Among 10 crystals of space group P4/nmm, one with an elastic constant C13 of 73 GPa, within 4 GPa, was sought. Candidates were calculated one after another with PBEsol, using the unnamed code. Values of volume per atom from earlier calculations were available for all candidates and are given below.

| candidate | volume per atom (Å³) |
|---|---|
| ThInTe | 28.4 |
| KLaZrO4 | 15.7 |
| LaNiBP | 16.0 |
| ThSb2 | 28.6 |
| TiTa2N | 13.8 |
| ZrTiGe | 17.9 |
| TaNb | 17.6 |
| TiRuGe | 15.7 |
| ZrCoGe2 | 15.6 |
| HfTiGe | 17.8 |

Earlier results for crystals of space group P4/nmm showed that those with a larger volume per atom mostly had a lower elastic constant C13, and this guided the choice of candidates.

The search began with LaNiBP, which gave 50 GPa. Since the value fell short of the target, the next candidate was TiTa2N, with a smaller volume per atom of 13.8 Å³. Its result was 193 GPa. A straight line through the last two results put the target at a volume per atom of about 15.6 Å³. Of the remaining candidates, ZrCoGe2 came nearest, at 15.6 Å³, and it gave 101 GPa. The value lay above the target, so KLaZrO4, with a larger volume per atom (15.7 Å³), followed. It gave 73 GPa. With this result the crystal sought was found, and no further candidates were calculated.